Which of the films that contain zirconium has the wanted density of states near the Fermi level

Below, 10 films that contain zirconium are examined one at a time until one has a density of states near the Fermi level within 0.03 states/eV per atom of 0.92 states/eV per atom. Each density of states near the Fermi level is calculated with r2SCAN in the unnamed code.

Earlier calculations provide the mean nearest-neighbour distance for all candidates. They are collected here.

```
candidate        crystal structure                     film  mean nearest-neighbour distance (Å)
ScZrHf2Si4(100)                  –  11 Å, Sc at the surface                                 2.60
ZrSi(001)                     Pnma                    5.3 Å                                 2.56
Zr2Au(100)                  I4/mmm                    5.0 Å                                 2.89
Zr2Rh(101)                  I4/mcm                    8.4 Å                                 2.65
ZrTa2C3(10-10)               P-3m1                    8.3 Å                                 2.08
Zr2TiN3(10-10)                   –   8 Å, Ti at the surface                                 2.20
Zr2Ta10Si3(101)                  –  10 Å, Zr at the surface                                 2.60
ZrTi2O(100)                   Cmmm                   11.7 Å                                 2.14
Zr3Si(110)                  P4_2/n                    7.7 Å                                 2.76
ZrO(10-10)                   P-62m                   16.7 Å                                 2.18
```

In earlier results for films that contain zirconium, the density of states near the Fermi level was mostly higher when the mean nearest-neighbour distance was larger. The next candidate is chosen with this in mind.

First we calculate Zr2Ta10Si3(101), which gives 0.62 states/eV per atom. Since the value falls short of the target, Zr2Au(100) was taken next because of its larger mean nearest-neighbour distance of 2.89 Å. The result is 1.30 states/eV per atom. The last two results, joined by a straight line, suggest a mean nearest-neighbour distance of about 2.73 Å. Among those left, Zr3Si(110) (2.76 Å) is closest. The result is 0.92 states/eV per atom. The search therefore ends with this crystal.